Crystals that contain ruthenium: looking for a chosen density

I look for a density of 7.5 g/cm³, within 0.2 g/cm³, among 10 crystals that contain ruthenium. The calculations are done with PBE in CP2K, one crystal at a time.

What I have to start with is the mean atomic mass of each candidate, listed below.

```
candidate,mean atomic mass (u)
Ni2PdPtRu2Si3 (Amm2),78.4
PtRuSiGe (Pmc2_1),99.2
Sr2NbRuO6 (I4/m),46.5
RuS2 (Pnnm),55.1
NiRuGe2 (P4/mmm),76.3
TiRu3O8 (Immm),39.9
TaRuW (P3m1),155.3
Ca2TiRuO6 (I4/m),32.5
Co2PdRuSi8 (R3m),45.8
Ru2Pb2N3F3 (Fmm2),71.6
```

Within crystals that contain ruthenium, earlier results point to a trend: the mean atomic mass and the density mostly increase together. I choose the next candidate with this in mind.

I start with Ru2Pb2N3F3, whose density comes out at 6.5 g/cm³.

The value falls short, so I look for a higher mean atomic mass and pick Ni2PdPtRu2Si3, at 78.4 u. Its result is 9.9 g/cm³.

Since the value lies above the target, I choose a crystal with a lower mean atomic mass. This is NiRuGe2 (76.3 u), which gives 9.2 g/cm³.

After three runs, I have to stop the search here. From the results so far and the rule that guided it, the crystal I want should have a mean atomic mass between 71.6 u and 76.3 u, but none of the candidates I have not yet tried falls in that range. The closest I came was Ru2Pb2N3F3, with 6.5 g/cm³.